To locate the biaxial strain in the (0001) plane at which In2SeS (P-6m2) attains a band gap of 0.24 eV within 0.03 eV, we performed LDA calculations in Quantum ESPRESSO 7.5 at several settings. The geometries entering the calculations had been obtained earlier by relaxation with r2SCAN+D3(BJ). Only the settings -2, -1, 0, +1 and +2 % are admissible in the runs, which means that the search proceeds over these values alone.

Starting at 0 %, we obtain 0.33 eV.

The result lies above the target. One run alone does not reveal the direction in which to move, so we try +1 % next and obtain 0.16 eV.

Between the neighbouring settings 0 % and +1 % the result passes the target of 0.24 eV, but neither lies within the tolerance, so no setting is found. The nearest is +1 %, which gives 0.16 eV. A linear interpolation between the two results reaches the target at roughly +0.5 %.